The aim was to identify which of 15 crystals of space group I-4 that contain oxygen had an elastic constant C33 of 203 GPa within 9 GPa. Candidates were calculated one after the other with MACE-MPA-0 in MACE 0.3.16. For each candidate, the formation energy had been obtained in earlier calculations. These values are shown below.

\begin{tabular}{lr}
\hline
candidate & formation energy (eV/atom) \\
\hline
YHf2TaO8 & -3.51 \\
HfSi2SnO8 & -2.73 \\
Mg4SiGeO8 & -2.68 \\
ScPO4 & -3.00 \\
Cd4SiGeO8 & -1.73 \\
YScTa2O8 & -3.33 \\
AgSiBO4 & -2.18 \\
AlNO4 & -1.17 \\
ScHf2TaO8 & -3.48 \\
Mg4SiSnO8 & -2.58 \\
HfNbGe2O8 & -2.48 \\
Al2AsPO8 & -2.50 \\
BeTeO4 & -1.55 \\
Ga2CdO4 & -1.77 \\
LaHf2TaO8 & -3.47 \\
\hline
\end{tabular}

Candidates were chosen according to earlier findings for crystals of space group I-4 that contain oxygen, in which a higher formation energy mostly accompanied a lower elastic constant C33. The first candidate was AlNO4, with a calculated elastic constant C33 of 105 GPa. To raise the result, we selected AgSiBO4, whose formation energy of -2.18 eV/atom was lower, and obtained 172 GPa. A straight line through the last two results placed the target at a formation energy of about -2.65 eV/atom. Of the remaining candidates, Mg4SiGeO8 came closest, with -2.68 eV/atom, and gave 148 GPa. With Mg4SiGeO8, the result moved in the wrong direction, which indicated that the formation energy was not all that counted. Further candidates were calculated. To raise the result, we selected ScPO4, whose formation energy of -3.00 eV/atom was lower, and obtained 36 GPa. Against the expected tendency, ScPO4 gave a value further from the target. The formation energy was therefore not the only factor, and the search went on. As the result was too low, ScHf2TaO8 followed, with a lower formation energy of -3.48 eV/atom. It gave 286 GPa. A linear estimate from the last two results indicated a formation energy of about -3.32 eV/atom. The nearest remaining candidate, YScTa2O8 (-3.33 eV/atom), yielded 200 GPa. The search among crystals ended here, as this candidate matched the target within the tolerance.